# Searching crystals that contain selenium for a set minimum direct gap

We searched 12 crystals that contain selenium for a minimum direct gap of 1.388 eV within 0.040 eV, running HSE06 in VASP 6.6.1 on one candidate at a time. Before these calculations, the crystal structures were relaxed with PBE+D3(BJ). The mean atomic mass was already known for each candidate and is listed below.

| candidate | structure | mean atomic mass (u) |
|---|---|---|
| W2SeS3 | Cm | 90 |
| Bi2Se3 | Pnma | 131 |
| InSe | C2/m | 97 |
| BiSb3Te4Se2 | R3m | 124 |
| W2SeS3 | P2/m | 90 |
| W2Mo2TeSe7 | Pm | 103 |
| Sn4Se7S | Pm | 88 |
| ZnSe | P6_222 | 72 |
| SbSeS | C2/m | 78 |
| Mo2SeS3 | P3m1 | 61 |
| P2Se3 | P2_1/c | 60 |
| SiSe2 | CdI2 type | 62 |

Among crystals that contain selenium, earlier results had shown that the minimum direct gap was mostly smaller where the mean atomic mass was higher. We used this to pick candidates.

For the first candidate, W2SeS3 (P2/m), the minimum direct gap came out as 1.872 eV.

Too high: the next choice was W2Mo2TeSe7, whose mean atomic mass was higher at 103 u. The result was 1.367 eV.

This crystal was the one sought, which ended the search.